Searching crystals that contain arsenic for a wanted volume per atom

Which of 9 crystals that contain arsenic has a volume per atom of 25.2 Å³, within 0.4 Å³? To find out, we run LAK calculations in VASP, one candidate per run. What we have to start with is the mean atomic mass of each one:

```
candidate     structure  mean atomic mass (u)
GaBAs2            P-4m2                  57.6
GaIn4As2N3          R3m                  72.1
Na2AsPH8O10          Pm                  14.5
Ga4Sb2AsP         P-42m                  78.5
Ga3B2SbAs3N3       P31m                  51.6
AlGaIn2As4         P3m1                  78.3
Ag3AsO4           P-43n                  57.8
Sc2AsO             R-3m                  45.2
Al4GaAs5             Cm                  55.2
```

Earlier results for crystals that contain arsenic show that those with a higher mean atomic mass mostly have a larger volume per atom, so we use that to choose.

Our first calculation is for Sc2AsO, which comes to 15.9 Å³.

Below the target. Next is AlGaIn2As4, whose mean atomic mass is higher at 78.3 u, giving 26.8 Å³.

If the change between the last two results were linear, the target would sit at a mean atomic mass of about 73.4 u. Among those left, GaIn4As2N3 is closest at 72.1 u. It gives 20.1 Å³.

So this is where the search ends up after three runs. From the results so far and the rule we used to steer it, the crystal we want should have a mean atomic mass between 72.1 u and 78.3 u, with 25.2 Å³ as the goal. None of the candidates we haven't tried yet falls inside that range. The closest result was for AlGaIn2As4, at 26.8 Å³.